The 9 crystals of space group I-42d are searched for a volume per atom of 26.782 Å³, within 0.300 Å³, by calculating one candidate at a time with optB88-vdW in CP2K. The mean atomic mass of each candidate is already known:

```
candidate,mean atomic mass (u)
LiAlS2,24.5
CdGeAs2,83.7
GaCuS2,49.3
GaAlAs2,61.6
GaAlP2,39.7
ZnSnAs2,83.5
GaCuTe2,97.1
CdSiAs2,72.6
GaCuSe2,72.8
```

For crystals of space group I-42d, earlier results link a higher mean atomic mass mostly to a larger volume per atom. The search uses this to choose candidates.

First candidate: GaAlAs2, giving 23.829 Å³. The result is too low, so ZnSnAs2 follows, with a higher mean atomic mass of 83.5 u. It yields 26.779 Å³. The result is within the tolerance, and this crystal is the one sought.